### Finding the biaxial strain in the (001) plane for a set mean nearest-neighbour distance in Sr2HfRuO6 (C2/m)

Runs with MACE-MPA-0 in MACE 0.3.16 determine the biaxial strain in the (001) plane at which Sr2HfRuO6 (C2/m) has a mean nearest-neighbour distance of 2.139 Å, within 0.001 Å. Runs are possible at 0, +1.5, +3 and +4.5 % only.

The search begins at 0 %, which yields 2.132 Å. So far the result is too low, and stretching a crystal usually moves its atoms apart. The next run therefore uses +3 % and yields 2.147 Å.

The last two runs, joined by a straight line, point to about +1.4 %. The search takes +1.5 %, the nearest available, and obtains 2.139 Å. The search stops at +1.5 %, which gives 2.139 Å and so meets the target. It needed three runs.